# Pressure as a control on the volume per atom of AlH3 (R-3c)

For AlH3 (R-3c), the goal is a volume per atom of 6.0 Å³ within 0.1 Å³, and the pressure that gives it is sought through PET-OMAD-S calculations in UPET. Only the settings 0, 5, 10, 15 and 20 GPa were available for the runs.

With the setting at 5 GPa, the first result is 7.2 Å³. The value so far is too high. Since pressure lowers the volume per atom, the next setting is 10 GPa, which gives 6.7 Å³. According to a straight line through the two latest runs, the target should be met near 17.0 GPa. The nearest setting, 15 GPa, gives 6.3 Å³. Drawing a straight line through the last two results puts the target at about 18.7 GPa. Of the available settings, 20 GPa is nearest, and it gives 6.0 Å³. Here the target of 6.0 Å³ is met within the tolerance, after four runs in total.